## Which of the crystals of three elements has the wanted minimum direct gap?

In this part we want to find which of 13 crystals of three elements has a minimum direct gap of 1.8 eV, within 0.2 eV. The minimum direct gap is calculated for one candidate at a time with HSE06@PBE in GPAW. We did not relax the structures in this step. They had already been relaxed with PBE. Here is the mean atomic mass of each candidate, which is known before the search starts.

```
candidate  structure  mean atomic mass (u)
K2NaCl3        P-3m1                  34.6
HfSn3O8        P-4m2                  55.2
NaBiSe2         R-3m                  97.5
Hf3GeO8           C2                  61.3
CdPdO2          Pmna                  62.7
KNbO3           Amm2                  36.0
AlInS3           R-3                  47.6
Ga2InP3           Cm                  57.9
LiAsO2          R-3m                  28.5
Zn4TeSe3       P-43m                  78.3
CaCO3           Pnma                  20.0
RbLaS2          R-3m                  72.1
Al2InN3           Cm                  35.1
```

To pick candidates, we used a trend from earlier results for crystals of three elements. There, a higher mean atomic mass mostly comes with a smaller minimum direct gap.

For KNbO3, our first candidate, we get a minimum direct gap of 4.9 eV. This is too high, so next we tried a crystal with a higher mean atomic mass: RbLaS2, whose mean atomic mass is 72.1 u. It gives 3.8 eV. Since this is too high, the next candidate should have a higher mean atomic mass. We chose NaBiSe2 (97.5 u) and got 1.8 eV. Since this is within the tolerance of the target, we can stop here.